**A target band gap among crystals that contain potassium**

Which of 13 crystals that contain potassium has a band gap of 1.295 eV, within 0.100 eV? The band gap is calculated for one candidate at a time with WC in SIESTA. The crystal structures had been relaxed with r2SCAN before these calculations.

The mean atomic mass of each candidate is known in advance and given below.

<table>
<tr><th>candidate</th><th>structure</th><th>mean atomic mass (u)</th></tr>
<tr><td>KSnI3</td><td>cubic perovskite</td><td>107.7</td></tr>
<tr><td>KAuCl4</td><td>P2_1/c</td><td>63.0</td></tr>
<tr><td>KCdI3</td><td>cubic perovskite</td><td>106.4</td></tr>
<tr><td>K3TaO8</td><td>I-42m</td><td>35.5</td></tr>
<tr><td>KNiF3</td><td>cubic perovskite</td><td>31.0</td></tr>
<tr><td>KHgI3</td><td>cubic perovskite</td><td>124.1</td></tr>
<tr><td>KYTi2O6</td><td>P4/mmm</td><td>32.0</td></tr>
<tr><td>KHf2FeO6</td><td>Amm2</td><td>54.8</td></tr>
<tr><td>CsKTl2O2</td><td>P-1</td><td>102.1</td></tr>
<tr><td>KGaSiO4</td><td>P6_3</td><td>28.7</td></tr>
<tr><td>KYZr2O6</td><td>P4/mmm</td><td>40.6</td></tr>
<tr><td>KTaCu2Se4</td><td>Ama2</td><td>82.9</td></tr>
<tr><td>KHf2BiO6</td><td>Amm2</td><td>70.1</td></tr>
</table>

Among crystals that contain potassium, a higher mean atomic mass has mostly gone with a smaller band gap in earlier results, and the search uses this. We begin with KTaCu2Se4. Its band gap comes out as 1.706 eV. The result lies above the target. A crystal with a higher mean atomic mass comes next, CsKTl2O2 (102.1 u), and gives 1.252 eV. This crystal is the match, and the search concludes.